The question addressed here is what biaxial strain in the (010) plane gives RuWO5 (Amm2) a density of 6.608 g/cm³, allowing a deviation of 0.010 g/cm³. It is answered by calculations with PBEsol in VASP. Results can be obtained at 0, +0.75, +1.5 and +2.25 %, but not at intermediate or further settings.

The search begins at 0 %, where the result is 6.761 g/cm³. So far the value is too high. It is known that stretching a crystal usually lowers its density. The search therefore continues with +0.75 %, and the result is 6.683 g/cm³. A linear estimate from the last two results places the target near +1.47 %, so the next run is made at +1.5 %, yielding 6.608 g/cm³. This agrees with the target of 6.608 g/cm³ within the tolerance, and the search ends after three runs.